Which of 11 crystals that contain copper has an effective hole mass of 0.32 mₑ within 0.06 mₑ? To answer this, the effective hole mass was calculated candidate by candidate using vdW-DF-cx in SIESTA. For each candidate, the band gap is available from earlier calculations and is given in the following table.

```
candidate   structure  band gap (eV)
LiLa4CuO8        Cmmm          0.582
Cu2CN2         I4/mmm          0.342
CuRhO2           R-3m          0.679
AlCuAsCl          R3m          1.365
Cu3AgBr4        P-43m          0.778
CuAg3Br4        P-43m          0.844
Cu3AgO2          R-3m          0.645
GaCuS2           R-3m          0.578
ScCu3Se3          R-3          0.955
Mg2GaCuTe4      I-42m          0.892
Ca2GaCuTe4      I-42m          0.736
```

Among crystals that contain copper, a larger band gap has mostly gone with a smaller effective hole mass in earlier results, and the selection was made accordingly.

For GaCuS2, the first candidate, the calculated effective hole mass is 0.62 mₑ. The result is too high. The next candidate, Ca2GaCuTe4, has a larger band gap (0.736 eV) and gives 1.11 mₑ. Contrary to the expected trend, the result for Ca2GaCuTe4 is further from the target. The band gap is therefore not all that counts. Further candidates were calculated. To lower the result, a candidate with a larger band gap was selected: ScCu3Se3, with 0.955 eV. It gives 0.32 mₑ. With this result within the tolerance, the search is complete. It required three runs.